Among 11 crystals of space group P1, a crystal with a band gap of 1.20 eV ± 0.10 eV is sought. Candidates are calculated one by one with PBE in VASP. Values of the formation energy from earlier calculations are given for each candidate in the table below.

| candidate | formation energy (eV/atom) |
|---|---|
| Y2Ga9InN12 | -0.511 |
| Ba4Sn3PbS8 | -1.320 |
| Ga2In2SbN3 | 0.115 |
| GaInSiGeO7 | -1.955 |
| YGa9In2N12 | -0.397 |
| CoCuAs2P2 | -0.123 |
| AlIn3As2P2 | -0.305 |
| Si10Ge5Sn | 0.055 |
| Al2In2As3P | -0.361 |
| GaIn3Se2S4 | -0.471 |
| Cs2NaLiSiO4 | -2.079 |

In earlier results for crystals of space group P1, formation energy and band gap mostly move in opposite directions, with a higher formation energy corresponding to a smaller band gap. Candidates are chosen accordingly.

The search begins with CoCuAs2P2, for which the calculated band gap is 0.00 eV. Below target, so the next choice is Ba4Sn3PbS8, with a lower formation energy of -1.320 eV/atom. It yields 1.48 eV. The value is above the target. The next candidate, Y2Ga9InN12, has a higher formation energy (-0.511 eV/atom) and gives 1.28 eV. This crystal satisfies the tolerance for the target value 1.20 eV, which ends the search after three runs.